# Band gap of Ag5PS4Cl2 (Amm2) as a function of biaxial strain in the (010) plane

The aim is to set the biaxial strain in the (010) plane so that Ag5PS4Cl2 (Amm2) reaches a band gap of 1.259 eV, to within 0.005 eV. Calculations with PBE in ABINIT are used for this. Calculations can be run at -1.6, -0.8, 0, +0.8 and +1.6 %, and at no other setting.

The first run is at 0 %. It gives 1.286 eV. The result lies above the target, and one run gives no direction. So we also run at -1.6 %, which gives 1.331 eV.

From the last two runs, a linear estimate gives roughly +0.96 %. The closest setting we can use is +0.8 %. There the value is 1.260 eV. That lies within the tolerance. The search is complete after three runs.